At what share of Pd replaced by Ir does Pd (fcc) have a linear thermal expansion coefficient at 300 K of 9.0 ×10⁻⁶/K, to within 0.2 ×10⁻⁶/K? I find out with calculations in VASP, using PBEsol. The available settings are limited to 0, 25, 50, 75 and 100 %. No other settings can be run.

Beginning with 0 %, I get 10.3 ×10⁻⁶/K. I began at an extreme setting, and the value came out too high. That leaves the settings on a single side, and of these I take 50 % next. The result is 8.2 ×10⁻⁶/K.

Drawing a straight line through the two latest results, I expect the target at roughly 31 %. The nearest setting I can use is 25 %. It gives 9.1 ×10⁻⁶/K. With this value inside the tolerance, the search is complete after three runs.